The aim is to find the pressure at which Mg2Ge (antifluorite) has a density of 3.22 g/cm³ within 0.01 g/cm³, using PBE calculations in VASP. Runs are available only at 0, 1.5, 3 and 4.5 GPa.

The search starts at 0 GPa, where the value is 3.05 g/cm³.

The last result is too low. Given that pressure raises the density, the search continues with 3 GPa. The result there is 3.22 g/cm³. The value falls inside the tolerance, and the search ends here.